## Finding the right thickness of a film with (001) faces for a target minimum direct gap in Na3PS4 (I-43m)

My question here is simple: what thickness of a film with (001) faces brings the minimum direct gap of Na3PS4 (I-43m) to 2.712 eV, give or take 0.020 eV? To find out, I ran PBE+D3(BJ) calculations in VASP. The atomic positions and cells had been relaxed with PBEsol before I ran these calculations. Only the following settings could be computed: 6.9, 10.4, 13.8 and 17.3 Å.

At 10.4 Å, the result is 2.511 eV. That is too low, and one run does not tell me which way to go, so I tried 17.3 Å next. It gives 2.365 eV. Since that went the wrong way, I switched to 6.9 Å on the other side, which gives 2.702 eV. That result lies within the tolerance, so three runs were all it took.